# Adjustment of biaxial strain in the (001) plane to set the density of FeCoB2 (Pmn2_1)

The aim was to find the biaxial strain in the (001) plane at which the density of FeCoB2 (Pmn2_1) reached 7.137 g/cm³, within 0.010 g/cm³. This was answered with PET-OMat-S calculations in UPET 0.3.1. The set of settings was fixed in advance at -0.75, 0, +0.75 and +1.5 %, so runs could be made at these values only.

At 0 %, the first run gave 7.202 g/cm³. The value so far was too high. Since stretching a crystal usually lowers its density, the next run used +0.75 %, which gave 7.138 g/cm³. This was close enough to 7.137 g/cm³, and the search was closed after two runs.